### Finding a crystal with a given density of states near the Fermi level among crystals that contain boron

Which of 16 crystals that contain boron has a density of states near the Fermi level of 0.361 states/eV per atom, within 0.020 states/eV per atom? The density of states near the Fermi level is calculated for one candidate at a time with r2SCAN in Quantum ESPRESSO. The crystal structures had been relaxed with PBEsol before these calculations. The table lists the known mean atomic mass of every candidate.

```
candidate	structure	mean atomic mass (u)
RuWMoB2	Cmmm	80.50
Co2B	I4/mcm	42.89
FeCoNi2B4	Pm	34.43
ReB2	P6_3/mmc	69.28
FePtB2	Amm2	68.14
TiB2	P6/mmm	23.16
MnCoB4	Pmm2	26.19
OsB2	P6_3/mmc	70.62
BaB3C5	Amm2	25.54
Mg2WB6	P6/mmm	33.03
Ni6BC2	P-62m	43.00
FeWMoB2	Cmmm	71.45
NiB	CsCl type	34.75
CoNi3B2	Fmm2	42.77
FeB4	Pnnm	19.82
Ni2B	I4/mcm	42.73
```

Earlier calculations on crystals that contain boron show mean atomic masses and densities of states near the Fermi level rising mostly together: a higher mean atomic mass tends to come with a higher density of states near the Fermi level. The search relies on this.

For BaB3C5, the first candidate, the calculated density of states near the Fermi level is 0.067 states/eV per atom. This is too low, so the next candidate has a higher mean atomic mass: FePtB2, at 68.14 u. It gives 0.367 states/eV per atom. This crystal is the one that was looked for, so the search ends after two runs.